**Locating the biaxial strain in the (100) plane at which Sr3ZrHfTiO9 (Amm2) attains a prescribed in-plane stress**

The question here is at which biaxial strain in the (100) plane the in-plane stress of Sr3ZrHfTiO9 (Amm2) reaches 3.129 GPa, within 0.600 GPa, and calculations with LDA in VASP are used to answer it. Runs are possible at no settings other than -1.5, -0.75, +0.75 and +1.5 %, so the question can be answered only to within the spacing of this set.

Starting at +1.5 %, one obtains 5.255 GPa. It is known that more stretching needs more tensile stress. With the current value too high, this fixes the side on which the search must continue, and the run with +0.75 % returned 2.767 GPa. This lies within the tolerance, and the search ends here.